Setting the mean nearest-neighbour distance of Sc4CCl4O (single layer) by varying the biaxial strain in its plane

We search for the biaxial strain in its plane that sets the mean nearest-neighbour distance of Sc4CCl4O (single layer) to 2.401 Å within 0.001 Å. Each run uses PBEsol in VASP 6.6.1. Calculations are available only at 0, +0.75, +1.5 and +3 %.

We begin with +1.5 %, which gives 2.387 Å. The result to date is too low. The next step follows from the fact that stretching a crystal usually moves its atoms apart. Setting +3 % gives 2.401 Å. The target, 2.401 Å, is thus met within the tolerance. In total the search took two runs.